I want to know at which biaxial strain in the (100) plane the band gap of AlH3O3 (P2_1/c) comes to 5.70 eV, within 0.01 eV. To find out, I run PBE+D3(BJ) calculations in VASP. I can only run the calculation at the following settings: -3, -2, -1 and 0 %.

My first run is at 0 %. The result is 5.61 eV. Since I began at an extreme setting and the value was too low, every remaining candidate lies on one side of it. I therefore move to -2 % and obtain 5.78 eV. A straight line through the last two runs reaches the target at about -1.1 %. The nearest setting available is -1 %, which gives 5.70 eV. That is close enough to the target of 5.70 eV, and I stop after three runs.